Screening of films with (11-20) faces by ionisation energy

One candidate at a time, r2SCAN calculations in VASP are used to find which of 10 films with (11-20) faces reaches an ionisation energy of 4.23 eV, to within 0.07 eV. From earlier calculations, the band gap is available for every candidate. These values are tabulated below.

| candidate | crystal structure | film | band gap (eV) |
|---|---|---|---|
| SiGe3(11-20) | R3m | 6.0 Å, H-capped | 1.734 |
| In4CdP4Se(11-20) | R3m | 8.4 Å | 1.545 |
| Cd2TeSe(11-20) | P3m1 | 4.4 Å | 2.581 |
| TiSbO3(11-20) | R3m | 5.6 Å | 0.495 |
| CaGaGeH(11-20) | P3m1 | 6.2 Å | 0.484 |
| CdSiSbN(11-20) | P3m1 | 3.9 Å | 1.839 |
| Al3AsPN(11-20) | P3m1 | 5.5 Å | 0.978 |
| NaS(11-20) | P6_3/mmc | 8.9 Å | 1.793 |
| Y2ScAlO6(11-20) | P-6m2 | 3.5 Å | 4.088 |
| GaCuO2(11-20) | R-3m | 8.9 Å | 0.995 |

Previous results show that, for films with (11-20) faces, the band gaps and ionisation energies mostly rise together: a larger band gap goes with a higher ionisation energy. The choice was made accordingly. Starting with CdSiSbN(11-20), an ionisation energy of 5.08 eV is obtained. The value exceeds the target. A smaller band gap is chosen, that of CaGaGeH(11-20) (0.484 eV), giving 4.21 eV. This crystal is the one sought, and the search ends here.